**Screening of crystals that contain sodium for a target minimum direct gap**

The task is to identify which of 12 crystals that contain sodium has a minimum direct gap of 1.174 eV within 0.200 eV. Candidates are calculated one after another with PBE+D3(BJ), using SIESTA. The candidates are listed below together with their volume per atom, taken from earlier calculations.

```
candidate             volume per atom (Å³)
Na2CO3 (P6_3/mmc)                     12.2
NaAgO (I4/mmm)                        17.2
Na2Te3 (Cmce)                         30.4
Na6BiSb (P-6m2)                       28.8
Na2S3 (Cmc2_1)                        20.4
Na2BeSiO4 (Pc)                        10.7
Na2Te (antifluorite)                  30.9
Na2SeO4 (Fddd)                        14.2
NaPF4 (Cmcm)                          15.2
RbNaCl2O8 (R3m)                       17.1
Na2Sb2TeSe3 (Pm)                      26.8
Ba2NaLiBi2 (P-62m)                    34.3
```

For crystals that contain sodium, a larger volume per atom has been found in earlier results to go mostly with a smaller minimum direct gap, and the selection was guided accordingly.

The first candidate is Na2CO3, for which a minimum direct gap of 3.377 eV is obtained. Since the value is too high, the search moves to a larger volume per atom. For Na2S3, with 20.4 Å³, 1.274 eV is obtained. This crystal is thus the one sought, and no further candidates were calculated. In total, two runs were made.